### How the thickness of a film with (110) faces sets the electron affinity of ZnS (zinc blende)

The task: find the thickness of a film with (110) faces at which ZnS (zinc blende) has an electron affinity of 4.05 eV, give or take 0.01 eV. Calculations with LDA, run in GPAW, will answer it. The structures used here were relaxed beforehand with a different method, r2SCAN. Before you choose, check which settings are available. The calculations exist only for 5.7, 7.6, 9.5 and 11.4 Å.

As a first run, we take 5.7 Å. This gives 3.91 eV. Because we started at an extreme setting and the result was too low, there is only one direction left to go. Next comes 7.6 Å, which gives 3.95 eV. The direction was right, yet the step was too small. Going on to 11.4 Å gives 4.05 eV. We are now within the tolerance, which ends the search after three runs.